## On the pressure needed for a given change in volume per atom in Lu2Bi2AsCl (P3m1)

Calculations with r2SCAN+D3(BJ) in VASP are used to find at which pressure the change in volume per atom of Lu2Bi2AsCl (P3m1) comes to -2.83 %, within 0.30 %. Runs could be performed at 1, 2, 3 and 4 GPa and at no other settings.

Starting at 2 GPa, the value obtained is -5.00 %. The value falls short of the target, and with only one run the direction is unknown. A second run at 1 GPa gives -2.84 %. So 1 GPa is the answer, with a value of -2.84 %, found after two runs.